### Ionisation energy among films with (10-10) faces

The task is to find, among 12 films with (10-10) faces, one with an ionisation energy of 5.739 eV, within 0.060 eV. Candidates are calculated one by one with HSE06@PBE in GPAW 26.7.0. These calculations start from structures already relaxed with r2SCAN. We start from earlier calculations of the band gap. The table gives it for every candidate.

| candidate | crystal structure | film | band gap (eV) |
|---|---|---|---|
| CdS(10-10) | wurtzite | 3.6 Å | 2.9 |
| InP(10-10) | wurtzite | 10.8 Å | 1.6 |
| ZnTe(10-10) | P6_3mc | 3.7 Å | 2.8 |
| LaYO3(10-10) | R32 | 3.5 Å | 4.6 |
| CdSe(10-10) | wurtzite | 7.5 Å | 2.1 |
| AlInO3(10-10) | P6_3/mmc | 8.5 Å | 3.0 |
| KAgBr2(10-10) | P-3m1 | 11.0 Å | 3.4 |
| Mg3Se2S(10-10) | P-3m1 | 9.8 Å | 1.6 |
| ZnPbSeS(10-10) | P6_3mc | 3.4 Å | 2.2 |
| AlGaInAs3(10-10) | P6_3mc | 7.1 Å | 1.7 |
| SiGe(10-10) | P6_3mc | 10.2 Å, H-capped | 1.4 |
| CdPbSe2(10-10) | P6_3mc | 3.7 Å | 1.9 |

Earlier results for films with (10-10) faces show that a larger band gap mostly goes with a higher ionisation energy. This guides the choice among these candidates.

CdPbSe2(10-10) is calculated first and gives 5.519 eV.

The value falls short. A larger band gap should help, so ZnPbSeS(10-10) (2.2 eV) is next. It gives 5.768 eV.

This crystal is the one we were looking for. The search ends after two runs.